**Density of SiGe3Sn2 (P3m1) as a function of biaxial strain in the (0001) plane**

At which biaxial strain in the (0001) plane does the density of SiGe3Sn2 (P3m1) come to 5.198 g/cm³, within a tolerance of 0.010 g/cm³? This is established through calculations with PET-OMAD-S using UPET. Calculations can be performed only at the following settings: -1.5, -0.75, 0, +0.75 and +1.5 %.

At 0 %, the first run produces a value of 5.142 g/cm³. It is known that stretching a crystal usually lowers its density. As the value at this stage is too low, the search proceeds to -1.5 %, which gives 5.259 g/cm³. According to a linear estimate from the last two runs, the target lies at about -0.72 %. The calculation is carried out at -0.75 %, the nearest available setting, and produces 5.202 g/cm³. With this result the target of 5.198 g/cm³ is met within the tolerance, and the search is complete.